The goal is a maximum zone-centre phonon frequency without LO shift of 204.2 cm⁻¹ for HfSe2 (CdI2 type), give or take 1.0 cm⁻¹. The question is what biaxial strain in the (0001) plane gets there. We use LDA calculations in GPAW 26.7.0 to find out. Runs were possible at a fixed set of settings only. These were -3, -1.5, 0, +1.5 and +3 %.

A first calculation at +1.5 % gives 212.4 cm⁻¹.

That is too high. One run does not show which way to go, so we try +3 %. It gives 204.6 cm⁻¹. That meets the target of 204.2 cm⁻¹, so the search is over.